# Finding a crystal with the wanted band gap among crystals that contain germanium

Which of 17 crystals that contain germanium has a band gap of 3.492 eV, within 0.100 eV? We calculate the band gap one candidate at a time with PBEsol+D3(BJ) in GPAW. We take the structures from an earlier relaxation with PBEsol. Below, each candidate comes with its known mean atomic mass.

| candidate | structure | mean atomic mass (u) |
|---|---|---|
| Zn2Cu4GeSnSe8 | C2 | 75.50 |
| GeSe2 | Fdd2 | 76.86 |
| GeSnO4 | Cmmm | 42.56 |
| SiGeO4 | P-42_1m | 27.45 |
| Ge6Se7S5 | P1 | 63.83 |
| Si3GeC2 | I-4m2 | 30.15 |
| GeSe2 | I-42d | 76.86 |
| Mg2SiGeN4 | Pc | 25.67 |
| La2Au4HgGe | R-3m | 167.37 |
| SiGeN2O | Cc | 28.95 |
| GePbAs2 | R3m | 107.42 |
| GeSn2Pb3 | Imm2 | 155.27 |
| GeO2 | P4_12_12 | 34.88 |
| GeTe2O6 | P2_1/c | 47.09 |
| Ge2SiN4 | R3m | 32.77 |
| SiGe4Pb3 | P3m1 | 117.53 |
| Li2ZnGe | F-43m | 37.97 |

Earlier results for crystals that contain germanium show that those with a higher mean atomic mass mostly have a smaller band gap. We use this to guide the choice. The first candidate is SiGeO4, and its band gap comes out as 2.958 eV. Since the value is too low, we try Mg2SiGeN4, which has a lower mean atomic mass (25.67 u). It gives 3.421 eV. That makes this crystal the one we want, and we stop here.